# Locating a target Fermi velocity for SrHfP2 (R-3m) by scanning the pressure

We determine the pressure at which the Fermi velocity of SrHfP2 (R-3m) reaches 6.04 ×10⁵ m/s within 0.01 ×10⁵ m/s, using PBEsol calculations in GPAW. The accessible settings are limited to 0, 0.5, 1, 1.5 and 2 GPa.

Starting from 0 GPa, the result is 5.89 ×10⁵ m/s.

With the first run at an extreme setting falling short of the target, the search continues only toward the remaining side. At 0.5 GPa, the value is 5.94 ×10⁵ m/s.

From a straight line through the two latest results, the target lies near 1.50 GPa. We use 1.5 GPa, the closest setting, and obtain 6.04 ×10⁵ m/s.

Agreement with the target of 6.04 ×10⁵ m/s is within the tolerance, which concludes the search after three runs.